At what biaxial strain in the (0001) plane does the density of Li2TaNbO6 (R-3) reach 5.67 g/cm³, to within 0.01 g/cm³? In this example we answer that question with MACE-MPA-0 calculations in MACE. Runs are possible at 0, +0.8, +1.6 and +2.4 %, and at no other settings in between or beyond these.

Our first calculation is at 0 %. The result is 5.78 g/cm³.

So far the value is too high. Since stretching a crystal usually lowers its density, the next setting to try is +1.6 %, which gives 5.67 g/cm³.

That is close enough to the target of 5.67 g/cm³, and we can stop.